Finding a target elastic constant C11 within crystals that contain potassium

Among 13 crystals that contain potassium, I search for an elastic constant C11 of 300.11 GPa within 3.00 GPa, using PET-MAD-S 1.6+D3(BJ) in UPET 0.3.1 for one candidate after another. I list below the volume per atom of each candidate, as known from earlier calculations.

| candidate | structure | volume per atom (Å³) |
|---|---|---|
| KHgSb | P6_3/mmc | 33.033 |
| KGaTeS | R3m | 33.747 |
| KAgTe | P4/nmm | 29.319 |
| CsK2P | Heusler | 32.388 |
| KLaBr4 | R-3m | 34.580 |
| KYS2 | R-3m | 25.418 |
| K5CuS3 | P-62m | 30.717 |
| KLuS2 | R-3m | 24.042 |
| Cs7KF8 | Fm-3m | 25.781 |
| CsKF2 | P4/mmm | 23.197 |
| K4SrSe2F2 | P4/mmm | 34.615 |
| KSbS2 | R-3m | 25.776 |
| KCoO2 | R-3m | 10.893 |

I chose candidates with this in mind: among crystals that contain potassium, earlier results show that the elastic constant C11 is mostly lower where the volume per atom is larger.

Starting with KYS2, I obtain an elastic constant C11 of 100.96 GPa. That is too low, so I take a crystal with a smaller volume per atom next: CsKF2, with 23.197 Å³. It gives 39.36 GPa. Contrary to the rule of thumb, CsKF2 took the value further from the target. The volume per atom clearly does not decide everything, and I go on. Since the value is below the target, I choose KCoO2, whose volume per atom is smaller at 10.893 Å³. Its result is 298.88 GPa. With this result, the search is complete. This is the crystal I was after.